**Biaxial strain in the (001) plane and the in-plane stress of Ba2SrSn3O9 (P4/mmm)**

This search looked for the biaxial strain in the (001) plane that brought the in-plane stress of Ba2SrSn3O9 (P4/mmm) to 5.27 GPa, within 1.00 GPa, using PET-MAD-S 1.6+D3(BJ) calculations in UPET 0.3.1. No runs were possible at settings other than -3, -1.5, +1.5 and +3 %.

At -1.5 %, the first result was -5.69 GPa.

The value so far was too low. Since more stretching needs more tensile stress, the next run used +1.5 %, which gave 4.84 GPa. The target of 5.27 GPa was reached at +1.5 %, with 4.84 GPa, after two runs.